## Adjusting strain along [001] under uniaxial stress to set the band gap of BaTiO3 (C222_1)

The question was at which strain along [001] under uniaxial stress the band gap of BaTiO3 (C222_1) reached 2.23 eV, within 0.01 eV. It was answered with PBE calculations in GPAW 26.7.0. Runs were available for 0, +0.5, +1 and +1.5 %, and only for these.

At 0 %, the starting point, the result was 2.20 eV. The value from the first run was too low. That run had used an extreme setting, so all remaining settings lay on one side of it, and +0.5 % came next, giving 2.23 eV. This lay close enough to 2.23 eV, and the search was ended after two runs.